At which strain along [1-100] under uniaxial stress does the volume per atom of Ga2In2Se3S (P3m1) come to 26.50 Å³, within 0.01 Å³? This is answered with calculations using r2SCAN+D4 in the unnamed code. The choice is limited to 0, +0.5, +1 and +1.5 %, because runs were possible only at these settings.

Starting at 0 % gives a value of 26.31 Å³. Up to this point the value was too low. It is known that stretching a crystal usually gives it more volume, so the search moved to +1 % and obtained 26.43 Å³.

A straight line through the last two runs reaches the target at about +1.58 %. The nearest available setting is +1.5 %, which gives 26.50 Å³. This meets the target within the tolerance, which ended the search.